Finding the strain along [0001] under uniaxial stress that gives Li2MgMn3O8 (R-3m) a chosen uniaxial stress

Runs with PBEsol in VASP 6.6.1 are used to find the strain along [0001] under uniaxial stress that brings the uniaxial stress of Li2MgMn3O8 (R-3m) to 3.9 GPa, within 0.4 GPa. The choice is limited to -2.4, -1.2, +1.2 and +2.4 %, since runs are possible only there.

The search starts at -1.2 %, which gives -2.2 GPa. The value so far is too low. Since more stretching needs more tensile stress, the next setting is +2.4 %, which gives 4.0 GPa. That lies close enough to the target of 3.9 GPa, and the search stops here.